This record follows a search for the pressure that brings the lattice parameter c of Ge (P6_3/mmc) to 6.577 Å, within 0.008 Å. All runs used r2SCAN in VASP 6.6.1. Keep in mind that runs exist for 0, 1.5, 3 and 4.5 GPa only.

Starting at 4.5 GPa, we obtain 6.490 Å. We know that pressure usually shortens the lattice parameters. With the value too low, the next run uses 1.5 GPa and gives 6.562 Å. The last step went the right way but not far enough, so the next run is at 0 GPa, further on. It gives 6.604 Å. The closest result is 6.562 Å, obtained with 1.5 GPa. That setting and its neighbour form the pair 0 GPa and 1.5 GPa, whose results bracket 6.577 Å without either falling within the tolerance. A straight line between them meets the target at approximately 1.0 GPa.